The biaxial strain in the (010) plane at which Cd3HgTe4 (Cm) reaches a target density

The question here is which biaxial strain in the (010) plane sets the density of Cd3HgTe4 (Cm) to 6.415 g/cm³, within 0.006 g/cm³, and we answer it with PBEsol calculations in VASP 6.6.1. The available settings are -1.5, -1, -0.5 and 0 %, and no others.

The first run, at 0 %, gives 6.337 g/cm³. So far the result is too low, and stretching a crystal usually lowers its density. The search therefore continues with -0.5 % and obtains 6.367 g/cm³. A straight line through the last two runs reaches the target at about -1.30 %. The nearest available setting is -1.5 %, and it gives 6.426 g/cm³. The target falls between the results for -1.5 % and -0.5 %. We calculate at -1 %, which lies in that interval, and obtain 6.397 g/cm³. The search ends without a match. Between -1.5 % and -1 % the results pass 6.415 g/cm³, but neither is close enough. The best of them is -1.5 %, which gives 6.426 g/cm³. Interpolating linearly between the two results gives roughly -1.31 % for the target.